It was to be determined which of 12 point defects in crystals that contain molybdenum has a change in volume per atom of 2.780 % within 0.100 %. Candidates were calculated one after the other using UPET at the PET-OMat-S+D3(BJ) level. The candidates are listed below together with their distance to the site's neighbours, taken from earlier calculations.

| candidate | crystal structure | defect | mean distance to neighbours (Å) |
|---|---|---|---|
| MoS2 | P6_3/mmc | Fe-doped, cell of 24 atoms | 2.3039 |
| W2Mo2Se5S3 | P3m1 | Bi-doped, cell of 36 atoms | 2.8150 |
| W3MoS8 | Pmm2 | Nb-doped, cell of 24 atoms | 2.4467 |
| WMoSe3S | P3m1 | Nb-doped, cell of 24 atoms | 2.5134 |
| MoTeSe | P-6m2 | Bi-doped, cell of 24 atoms | 2.8576 |
| MoSeS | P3m1 | Sb-doped, cell of 36 atoms | 2.7375 |
| WMo3Se6S2 | Cm | Cr-doped, cell of 24 atoms | 2.4032 |
| WMoTeSe3 | P3m1 | 16.7% P | 2.4462 |
| WMo3Se8 | Pmm2 | Fe-doped, cell of 24 atoms | 2.4558 |
| WMoSeS3 | P3m1 | 11.1% Bi | 2.6855 |
| MoSnS4 | P-6m2 | Cu-doped, cell of 24 atoms | 2.4200 |
| Mo3SeS5 | Cm | 6.67% Cl | 2.4726 |

Since, for point defects in crystals that contain molybdenum, a larger distance to the site's neighbours has mostly been accompanied by a larger change in volume per atom in earlier results, candidates are chosen with this in view.

The first candidate was Fe-doped WMo3Se8, for which a change in volume per atom of -0.928 % was obtained. The value falls short of the target. Accordingly, Bi-doped W2Mo2Se5S3, whose distance to the site's neighbours is larger at 2.8150 Å, was calculated next and yielded 2.747 %. The target of 2.780 % is thus met within the tolerance, and the search is concluded after two runs.